We looked for the biaxial strain in the (010) plane at which the density of NaMnPO4 (Pnma) comes to 3.564 g/cm³, allowing a tolerance of 0.010 g/cm³. Each run used PBEsol in Quantum ESPRESSO. Bear in mind that we can only look at -3, -1.5, 0, +1.5 and +3 %, since those are the settings for which runs can be done here.

The search begins at -1.5 %, which gives 3.517 g/cm³. The value so far is too low. Since stretching a crystal usually lowers its density, the next setting to try is -3 %, which gives 3.567 g/cm³. This is within the tolerance of the target, so the search stops here after two runs.